A target elastic constant C33 among crystals that contain titanium

Among 12 crystals that contain titanium, we search for one with an elastic constant C33 of 211.09 GPa within 10.00 GPa, calculating each candidate separately with PET-OMat-S in UPET. Earlier calculations give the following values of formation energy for the candidates.

| candidate | structure | formation energy (eV/atom) |
|---|---|---|
| TiAl5AgMo | P4/mmm | −0.24 |
| Ti3V3Tl2C2 | P-4m2 | −0.25 |
| TiTa2CrN4 | P3m1 | −0.86 |
| Ti2TaWN2 | P4mm | −0.56 |
| Ti2Ta2NiRu5 | P4mm | −0.40 |
| TiPtSi4 | R-3m | −0.36 |
| Sc5TiN6 | P-3m1 | −1.94 |
| TiCoNiSi6 | I4mm | −0.37 |
| TiTaAl2 | P4/mmm | −0.32 |
| TiTa2C2 | R-3m | −0.76 |
| TiTlCuN2 | P-4m2 | −0.32 |
| Ti2Al2Cu | R3m | −0.07 |

The next candidate was chosen using a trend from earlier results for crystals that contain titanium: a higher formation energy mostly goes with a lower elastic constant C33.

Starting with TiTa2C2, the calculated elastic constant C33 is 445.99 GPa.

Too high, so a crystal with a higher formation energy is tried: Ti2Al2Cu, at −0.07 eV/atom, which gives 216.68 GPa.

This is within the tolerance, and the search ended after two runs with this crystal.